Search among 11 crystals that contain aluminium for an effective electron mass of 0.422 mₑ, within 0.010 mₑ. Method: TPSS in VASP 6.6.1, one candidate per run. Structures: relaxed with PBE prior to these calculations. Previously calculated band gaps of the candidates are as follows.

| candidate | structure | band gap (eV) |
|---|---|---|
| AlGa2InAs4 | Cm | 0.4 |
| SrAl2SnO6 | R32 | 0.7 |
| Al3GaB2N6 | P3m1 | 2.4 |
| Al3InB2N6 | P3m1 | 0.9 |
| ScAl2GaO6 | R3 | 4.5 |
| AlInO3 | R32 | 2.4 |
| LuAl2GaO6 | R3 | 4.1 |
| AlGaIn2P4 | R3m | 1.0 |
| ScAl3O6 | P-3m1 | 4.2 |
| Al5Sb3As2 | R3m | 0.7 |
| ScAl2InN4 | Aem2 | 2.2 |

For crystals that contain aluminium, earlier results indicate that band gaps and effective electron masses mostly rise together. Candidates are chosen accordingly. The first candidate is LuAl2GaO6, with an effective electron mass of 0.351 mₑ. The value is too low. ScAl2GaO6, with a larger band gap of 4.5 eV, comes next and gives 0.415 mₑ. This crystal satisfies the search for 0.422 mₑ. Total: two runs.